# Which value of the pressure gives Al2O3 (C2/m) the wanted mean nearest-neighbour distance

This section finds the pressure that gives Al2O3 (C2/m) a mean nearest-neighbour distance of 1.780 Å, within 0.001 Å. All runs used PBEsol as implemented in VASP. Only 0, 2.5, 5, 7.5 and 10 GPa are available as settings for the runs.

At 7.5 GPa, the result is 1.774 Å. The current result is too low. Because pressure usually brings the atoms closer together, the search moved to 2.5 GPa, which gave 1.786 Å.

A straight line through the last two runs points to about 5.0 GPa. The run at 5 GPa, the nearest setting, gives 1.780 Å. This meets the target within the tolerance. The search required three runs.